Finding the biaxial strain in the (001) plane that gives NiW (P4/mmm) the wanted density of states near the Fermi level

I need the biaxial strain in the (001) plane at which NiW (P4/mmm) has a density of states near the Fermi level of 0.981 states/eV per atom, with a tolerance of 0.005 states/eV per atom. To find it I ran PBEsol calculations in FLEUR at several settings. Structural relaxation was done separately, with r2SCAN, before the calculations reported here. Only the following settings can be run: -1.6, -0.8, 0, +0.8 and +1.6 %.

A first calculation at 0 % yields 0.924 states/eV per atom.
This is below the target, but one run alone does not show the trend. The second run, at +1.6 %, gives 0.885 states/eV per atom.
A linear estimate from the last two points puts the target near −2.34 %. I ran the closest setting, −1.6 %, and got 0.980 states/eV per atom.
That is within tolerance, so I stopped there.